To find the strain along [1-100] under uniaxial stress that gives SnSb2Te4 (R-3m) a volume per atom of 32.514 Å³ within 0.007 Å³, I ran a series of r2SCAN+rVV10 calculations with the unnamed code. Only a fixed set of settings could be run, namely -1.5, -1, -0.5 and 0 %.

The starting point was -0.5 %, where the value came out as 32.571 Å³. It is known that stretching a crystal usually gives it more volume. Because the current value was too high, this pointed to -1.5 % as the next setting, and the run there gave 32.457 Å³. A straight line through the last two runs reaches the target at about -1.00 %. The nearest available setting is -1 %, and it gave 32.514 Å³. With this value inside the tolerance, I ended the search, having made three runs.

The complete sequence of runs is given below.

\begin{tabular}{lr}
\hline
strain (\%) & volume per atom (Å³) \\
\hline
-0.5 & 32.571 \\
-1.5 & 32.457 \\
-1 & 32.514 \\
\hline
\end{tabular}